Which of 12 sulfur-doped crystals has a gap between filled and empty levels of 2.547 eV, within 0.100 eV? The gap between filled and empty levels is calculated with r2SCAN in the unnamed code, one candidate at a time.

Known values of distance to the site's neighbours from earlier calculations:

| candidate | crystal structure | defect | mean distance to neighbours (Å) |
|---|---|---|---|
| LiNbO3 | R3c | S-doped, cell of 40 atoms | 2.36 |
| KNbO3 | P4mm | S-doped, cell of 40 atoms | 2.34 |
| Sr3Si2Sb4 | C2/c | S-doped, cell of 36 atoms | 2.23 |
| Zr2HfTiO8 | P2 | S-doped, cell of 48 atoms | 2.44 |
| GaCdSbSe | R3m | S-doped, cell of 52 atoms | 2.55 |
| BaWO4 | I4_1/a | S-doped, cell of 24 atoms | 2.19 |
| Al4GaInAs2P4 | C2 | S-doped, cell of 36 atoms | 2.50 |
| BaCu2O2 | I4_1/amd | S-doped, cell of 30 atoms | 2.10 |
| MgPSe3 | – | S-doped, sheet, cell of 40 atoms | 2.04 |
| MgTa2O6 | P4_2/mnm | S-doped, cell of 36 atoms | 2.32 |
| Ga2HgSe4 | I-4 | S-doped, cell of 35 atoms | 2.40 |
| Ga2In5As5P2 | R3m | S-doped, cell of 42 atoms | 2.61 |

In earlier results for sulfur-doped crystals, distance to the site's neighbours and gap between filled and empty levels mostly move in opposite directions, a larger distance to the site's neighbours coming with lower values of gap between filled and empty levels. The next candidate is chosen accordingly.

Calculated first, S-doped BaCu2O2 gives 1.658 eV. The value is too low, so S-doped MgPSe3 is tried next for its smaller distance to the site's neighbours of 2.04 Å. It gives 2.508 eV. Being close enough to 2.547 eV, this crystal ends the search.